The strain along [001] under uniaxial stress at which the volume per atom of BaCaAu2Si2 (Pmm2) equals 24.152 Å³, to within 0.010 Å³, is found by calculations in VASP with PBEsol. The set of settings for which results can be obtained is limited to -4.5, -3, -1.5 and 0 %.

Starting at 0 % gives 24.242 Å³. The last result is too high, and stretching a crystal usually gives it more volume. Accordingly, −3 % is tried next. It yields 24.087 Å³.

From the last two runs, a straight line puts the target near −1.7 %. Taking the closest setting, −1.5 %, gives 24.153 Å³. The tolerance is met, so no further run is needed.

The table below collects every run described so far, in the sequence in which they were performed.

```
strain (%)	volume per atom (Å³)
0	24.242
-3	24.087
-1.5	24.153
```